This search looks for the isotropic strain at which GaN (wurtzite) reaches a shortest interatomic distance of 1.958 Å, within 0.003 Å. I ran the calculations with PBE in the unnamed code. My runs are restricted to a fixed set of settings, namely -3, -2.4, -1.8, -1.2, -0.6 and 0 %.

I began with a run at 0 %, which gave 1.967 Å. The last value was too high. Because stretching the lattice lengthens the bonds, I chose −1.2 % for the next run, and it gave 1.944 Å. The linear estimate from the two latest runs is −0.47 %. Taking the nearest setting, −0.6 %, I obtained 1.956 Å. The result lies within the tolerance of the target, so no further runs are needed.